**Finding the biaxial strain in the (001) plane that sets the band gap of SnS (Pnma)**

We seek the biaxial strain in the (001) plane that brings the band gap of SnS (Pnma) to 1.468 eV. The tolerance is 0.020 eV. Calculations use QSGW in VASP. Structural relaxation was done separately, with HSE06. Calculations are available only at -3, -1.5, 0 and +3 %.

At +3 %, the result is 1.756 eV.

The search began at an end of the available settings. That result exceeds the target. The next candidate is −1.5 %, on the only side left. It yields 1.361 eV.

A linear estimate from the last two runs gives about −0.3 %. We run at 0 %, the closest setting, and obtain 1.477 eV.

The result lies within the tolerance. The search ends after three runs.

The runs are summarized below in the order performed.

| strain (%) | band gap (eV) |
|---|---|
| 3 | 1.756 |
| −1.5 | 1.361 |
| 0 | 1.477 |